A screen of crystals that contain antimony by maximum zone-centre phonon frequency without LO shift

The search covers 15 crystals that contain antimony, looking for a maximum zone-centre phonon frequency without LO shift of 403.6 cm⁻¹ with a tolerance of 10.0 cm⁻¹. Each candidate is calculated separately with PET-OMat-S+D3(BJ) in UPET.

The following table collects the bulk modulus of each candidate from earlier calculations.

```
candidate	structure	bulk modulus (GPa)
Al5Sb2P3	I-4m2	71.2
BiSbSe2I2	P2_1/m	20.1
Bi3Sb5	R3m	38.4
BiSb3S6	R3m	36.2
GaSb	zinc blende	48.6
Al7Sb3As3P	P1	66.2
Au3SbS3	R3c	48.4
IrSbTe	Pca2_1	138.6
AlIn4Sb3As2	R3m	47.9
Al3SbAsP	Cm	69.8
Ga3In2Sb5	I-4m2	45.9
AlIn3Sb3P	R3m	49.4
CaLiSb	P4/nmm	40.8
Sb4Te5Se	C2/m	31.6
Al3Ga2InSb6	Pm	50.5
```

Within crystals that contain antimony, those with a higher bulk modulus have mostly shown a higher maximum zone-centre phonon frequency without LO shift in earlier results, and the selection follows this rule. For Al3SbAsP, the first candidate, the result is 418.6 cm⁻¹. With the result above the target, the search moves to a lower bulk modulus and takes Al7Sb3As3P (66.2 GPa), which gives 407.9 cm⁻¹. With this result the crystal sought is found, and no further candidates are examined.